**Search for a specified interlayer binding energy in sheets that contain sulfur**

Which of 10 sheets that contain sulfur has an interlayer binding energy of 0.295 J/m², within 0.010 J/m²? We answer this by calculating the interlayer binding energy of one candidate after another with PBE+D3(BJ) in VASP.

Values of layer spacing for all candidates, known from earlier calculations, are collected in the table below.

<table>
<tr><th>candidate</th><th>form</th><th>layer spacing (Å)</th></tr>
<tr><td>Al2SeS</td><td>parallel, Se over a hollow</td><td>8.01</td></tr>
<tr><td>SiSeS</td><td>parallel, Se over Se</td><td>5.90</td></tr>
<tr><td>Ga2SeS</td><td>turned 180°, Se over Ga</td><td>7.88</td></tr>
<tr><td>NbSO</td><td>turned 180°, O over S</td><td>5.92</td></tr>
<tr><td>ZrS2</td><td>turned 180°, S over S</td><td>6.28</td></tr>
<tr><td>TaTeS</td><td>parallel, S over S</td><td>6.26</td></tr>
<tr><td>TaS2</td><td>parallel, S over a deeper S</td><td>5.81</td></tr>
<tr><td>GaSbSe2S</td><td>turned 180°, Se over S</td><td>9.87</td></tr>
<tr><td>WSeS</td><td>parallel, S over Se</td><td>6.84</td></tr>
<tr><td>SnS2</td><td>parallel, S over S</td><td>6.60</td></tr>
</table>

Earlier results for sheets that contain sulfur show that those with a larger layer spacing mostly have a lower interlayer binding energy. This guides the choice of candidates. The calculation begins with WSeS and yields 0.370 J/m². Being above the target, the result calls for a larger layer spacing. The next candidate, Al2SeS at 8.01 Å, gives 0.273 J/m². Drawing a straight line through the last two points gives a layer spacing of about 7.74 Å for the target. Ga2SeS, with 7.88 Å, is the nearest of those left and gives 0.288 J/m². With a result matching 0.295 J/m², this crystal is the one sought, identified after three runs.